The question is at which strain along [100] under uniaxial stress the mean nearest-neighbour distance of Cu3AuSn4 (P2/m) reaches 2.636 Å, within 0.003 Å. Calculations with PBEsol in GPAW provide the answer. Calculations are available only at -1.5, 0, +1.5 and +3 %, so the search is confined to these settings.

The search begins at 0 %, where the value is 2.616 Å. It is known that stretching a crystal usually moves its atoms apart. As the result so far was too low, the search continued with +3 %, yielding 2.654 Å. From the last two runs, a linear estimate puts the target at roughly +1.6 %. The closest setting that can be used is +1.5 %, where the value is 2.635 Å. This is close enough to the target of 2.636 Å, and the search ended after three runs.